We ask what thickness of a film with (110) faces brings the minimum direct gap of ScAlN2 (P4/mmm) to 1.055 eV, allowing a deviation of 0.020 eV. The answer is sought through calculations with PBEsol in the unnamed plane-wave code. At our disposal are runs at the settings 6.4, 10.7, 15 and 19.3 Å and at no others, and it is within this set that the answer has to be found.

The search opens with a run at 19.3 Å, which gives 0.949 eV. Since the first run used a boundary setting and fell short of the target, there was no choice about the direction in which to proceed. The following run, with 10.7 Å, gave 1.226 eV. Because the target lies between what 10.7 Å and 19.3 Å give, a run at the intermediate setting 15 Å follows, with the result 1.069 eV. This lies within the tolerance, and the search ends here.